The goal is an elastic constant C11 of 371.61 GPa, with a tolerance of 10.00 GPa, among 15 crystals that contain indium. We work through them one by one with PBEsol calculations in the unnamed code. The table below lists the volume per atom for every candidate, taken from earlier calculations.

```
candidate	structure	volume per atom (Å³)
InAlSb2	I-42d	31.697
LiInAuSn	F-43m	19.968
GaInSe3	R32	23.329
YAl2InN4	P-42m	13.291
In2AsP	R-3m	21.430
AlGa2In3As6	P3m1	25.415
ScIn5N6	P31m	15.246
ScInPdPt	F-43m	17.092
GaInAsN	R3m	18.821
LuAlIn2O6	R3	11.670
Y2Sc5InN8	P4/mmm	12.190
In2Au	antifluorite	23.244
Y2GaInO6	P-6m2	13.162
ScIn3C3	P-6m2	17.484
CaInAsO	P6_3mc	20.883
```

Earlier results for crystals that contain indium show that those with a larger volume per atom mostly have a lower elastic constant C11. That gives us a way to choose the next candidate.

We start with ScInPdPt, and its elastic constant C11 comes out at 167.59 GPa. The result is below the target, so we pick a crystal with a smaller volume per atom, namely Y2Sc5InN8 at 12.190 Å³, and get 366.66 GPa. Since the result is within the tolerance of the target value, this is the crystal we wanted.